### Matching a target band gap across crystals of space group Imm2 that contain selenium

We search 16 crystals of space group Imm2 that contain selenium for one with a band gap of 0.8 eV, within 0.1 eV, and calculate each candidate in turn with PBEsol in Quantum ESPRESSO 7.5. The following table gives the mean atomic mass, known in advance, for each candidate.

```
candidate    mean atomic mass (u)
MgZn3CdSe5                   72.8
ZnCd2SeS2                    72.2
Mg5TeSeS3                    42.4
Zn2CdSe2S                    72.2
Cu2SiSeS2                    49.7
Zn5Te2Se3                    81.9
MgHg4Se4S                   117.5
Sn5TeSe2S2                   94.3
Mg7Se6S                      48.3
Cd2HgSeS2                    94.8
Zn3CdHgSe5                   90.4
Zr8TeSe3N8                   60.3
ZnCd4Te3Se2                 105.6
MgCd2Se3                     81.0
Hg3Pb2SeS4                  122.3
MgZn4Se4S                    63.4
```

We choose candidates using a trend from earlier results for crystals of space group Imm2 that contain selenium: where the mean atomic mass is higher, the band gap is mostly smaller.

1. Our first calculation, for ZnCd4Te3Se2, yields 0.5 eV.
2. Since the value is too low, we try Cd2HgSeS2, which has a lower mean atomic mass (94.8 u). It gives 0.2 eV.
3. The result for Cd2HgSeS2 runs against the rule of thumb, so other factors besides the mean atomic mass play a part. We need a higher result, so we take MgZn3CdSe5, with a lower mean atomic mass of 72.8 u. The calculation gives 1.1 eV.
4. A straight line through the last two results puts the target at a mean atomic mass of about 80.1 u. Of the crystals left, MgCd2Se3 comes nearest, with 81.0 u. It gives 1.1 eV.
5. Too high, so we pick Zn3CdHgSe5, with a higher mean atomic mass of 90.4 u, and get 0.4 eV.
6. Fitting a straight line to the last two results gives about 85.0 u for the mean atomic mass. The closest candidate left is Zn5Te2Se3 (81.9 u), which yields 0.8 eV.

This is the crystal we look for, and no further candidates are needed.